For SiC (R3m), runs with Tersoff in LAMMPS search for the biaxial strain in the (0001) plane that brings the volume per atom to 10.103 Å³, within 0.030 Å³. Runs are possible only at -1.5, -0.75, 0, +0.75 and +1.5 %.

The search begins at 0 %, with a result of 10.355 Å³. It is known that stretching a crystal usually gives it more volume. With the current value too high, that points to −0.75 %, and the run there gives 10.219 Å³. Drawing a straight line through the last two points puts the target near −1.39 %, so −1.5 % comes next and gives 10.085 Å³. This falls within the tolerance, so the search for 10.103 Å³ ends with three runs.